Among 13 crystals of space group Cmmm, the search looks for a net spin moment per atom of 0.79 μB, within 0.08 μB. Each candidate receives its own calculation with r2SCAN+rVV10 in VASP. Before these calculations, a relaxation with PBE fixed the crystal structures.

The table below lists the density of states near the Fermi level for each candidate, taken from earlier calculations.

| candidate | DOS within 0.2 eV of the Fermi level (states/eV per atom) |
|---|---|
| TiVO4 | 0.44 |
| CoNi2Cu | 0.82 |
| VWO4 | 0.29 |
| VMoSe4 | 0.70 |
| TaCrSe4 | 0.34 |
| TaVSe4 | 0.52 |
| TaVO4 | 0.34 |
| Fe3Co2Ni | 0.78 |
| NbVO4 | 0.40 |
| CoNiF4 | 0.84 |
| FeCo | 0.72 |
| TaFeSe4 | 0.74 |
| NbRuO4 | 0.38 |

In earlier results for crystals of space group Cmmm, the net spin moment per atom is mostly larger when the density of states near the Fermi level is higher. The candidates are chosen with this in mind.

The search starts with TaCrSe4, whose net spin moment per atom comes out at 0.49 μB. Since the value lies below the target, the search picks TiVO4, whose density of states near the Fermi level of 0.44 states/eV per atom is higher. It gives 0.17 μB. With TiVO4, the result drifts away from the target, so the rule based on the density of states near the Fermi level does not hold here. Since the value lies below the target, the search picks VMoSe4, whose density of states near the Fermi level of 0.70 states/eV per atom is higher. It gives 0.28 μB. The value is too low, so CoNiF4, with a higher density of states near the Fermi level of 0.84 states/eV per atom, comes next and gives 0.83 μB. This matches the target of 0.79 μB, and the search ends after four runs.